# Tuning the volume per atom of Ba2ZrHfO6 (P4/mmm) by biaxial strain in the (110) plane

Calculations with PBEsol in CP2K are used to find at which biaxial strain in the (110) plane the volume per atom of Ba2ZrHfO6 (P4/mmm) equals 14.17 Å³, within 0.02 Å³. Calculations are available only at -2.4, -1.6, -0.8 and 0 %.

The search begins at 0 %, which gives 14.63 Å³.

So far the value is too high. It is known that stretching a crystal usually gives it more volume, and this points to −0.8 % as the next setting. The calculation there gives 14.47 Å³.

A linear estimate from the two latest runs gives about −2.30 %. Running at −2.4 %, the closest available setting, yields 14.16 Å³.

This meets the target of 14.17 Å³ within the tolerance, which ends the search.